Question: which of 10 crystals of space group Cm has a minimum direct gap of 0.604 eV, within 0.070 eV? The minimum direct gap is calculated one candidate at a time with PBEsol in FLEUR. The crystal structures had been relaxed with r2SCAN before these calculations. Each candidate's mean atomic mass is known in advance, as follows:

| candidate | mean atomic mass (u) |
|---|---|
| Ge2TeS | 76.23 |
| HfTi3O8 | 37.51 |
| Al3InN4 | 31.47 |
| MgZnO2 | 30.42 |
| Pb2TeS | 143.51 |
| BaSrSb2O6 | 56.45 |
| YScAl2N4 | 30.48 |
| CaMg3Se4 | 53.61 |
| K2TaNbO6 | 44.80 |
| Cd2TeS | 96.12 |

Among crystals of space group Cm, a higher mean atomic mass has mostly gone with a smaller minimum direct gap in earlier results. The search uses this to pick candidates.

Starting with K2TaNbO6: 2.382 eV.

Too high, so a crystal with a higher mean atomic mass is next: Cd2TeS (mean atomic mass 96.12 u). It gives 0.643 eV.

This crystal meets the target within the tolerance. The search stops here.